We search 14 crystals that contain zinc for an effective hole mass of 1.11 mₑ, within 0.04 mₑ. One candidate is calculated at a time, with PBEsol in VASP. The table lists the band gap of each candidate from earlier calculations.

```
candidate,structure,band gap (eV)
Zn8Te7Se,Pmm2,1.00
Zn2SiO4,I-42d,2.71
Zn4TeSe3,P3m1,0.47
Zn2CdTe3,P6_3mc,0.84
Zn3Be2Se4S,R3m,1.98
MgZn5Cd2O8,Pm,0.43
ZnCd2Sn3O6,Cm,1.01
CaZnHgTe3,P3m1,0.40
ZnHgS2,P-4m2,0.48
MgZn2S3,Pmn2_1,2.34
MgZn3Si4N8,P1,3.43
ZnInCdCuS4,I-4,0.52
MgZnO2,I-42d,1.93
Zn3HgSe4,Pm,0.41
```

Earlier results for crystals that contain zinc show that those with a larger band gap mostly have a larger effective hole mass. This guides the choice. We start with MgZn5Cd2O8. It gives 0.36 mₑ. The result is below the target. Next is MgZnO2, whose band gap is larger, at 1.93 eV. It gives 0.97 mₑ. By a straight line through the last two points, the target lies at a band gap near 2.27 eV. We pick MgZn2S3, with 2.34 eV. It gives 0.48 mₑ. MgZn2S3 goes the wrong way. The band gap alone does not decide the result. We continue. Since the result falls short of the target, MgZn3Si4N8 follows, with a larger band gap of 3.43 eV, and yields 1.14 mₑ. The target is met by MgZn3Si4N8, with 1.14 mₑ, after four runs.